Task: find the biaxial strain in the (0001) plane at which the band gap of ZnBeO2 (P3m1) reached 1.97 eV, within 0.01 eV. Calculations were run with WC in GPAW. Geometry: relaxed with PBE prior to the calculations recorded here. The runs were limited to -1.5, -0.75, 0, +0.75 and +1.5 %. No other settings were possible.

The first run, at 0 %, gave 2.03 eV. Too high. With only one point the direction was not known, so a second run followed at -1.5 %, giving 1.97 eV. At -1.5 % the value was 1.97 eV, close enough to 1.97 eV. The search ended after two runs.